**Searching crystals with the antifluorite structure for a wanted maximum zone-centre phonon frequency without LO shift**

The task: find, among 10 crystals with the antifluorite structure, one with a maximum zone-centre phonon frequency without LO shift of 201 cm⁻¹, to within 7 cm⁻¹. Each candidate is calculated separately with PET-OMat-S in UPET 0.3.1. We already know the volume per atom of every candidate from earlier calculations. Here they are.

| candidate | volume per atom (Å³) |
|---|---|
| Cu2Ru | 15.63 |
| Fe2Ni | 13.51 |
| Cu2Te | 19.37 |
| Al2W | 18.94 |
| Zn2Pt | 17.82 |
| In2Cu | 21.54 |
| Ir2P | 14.56 |
| Pt2P | 15.93 |
| Ru2P | 14.18 |
| V2Co | 14.18 |

For crystals with the antifluorite structure, a larger volume per atom mostly means a lower maximum zone-centre phonon frequency without LO shift. We use this to choose the next candidate. The search begins with V2Co, which gives 219 cm⁻¹. Above the target. Next candidate: Ir2P, with a larger volume per atom of 14.56 Å³. Result: 303 cm⁻¹. For Ir2P, the value moved the wrong way. The volume per atom alone does not decide the result. We continue. Since the result is too high, we choose a crystal with a larger volume per atom. This is Zn2Pt, at 17.82 Å³. Its result is 158 cm⁻¹. A straight line through the last two results puts the target at a volume per atom of about 16.85 Å³. Of the remaining candidates, Pt2P comes nearest (15.93 Å³). It gives 204 cm⁻¹. The result is within the tolerance of the target. We have found the crystal.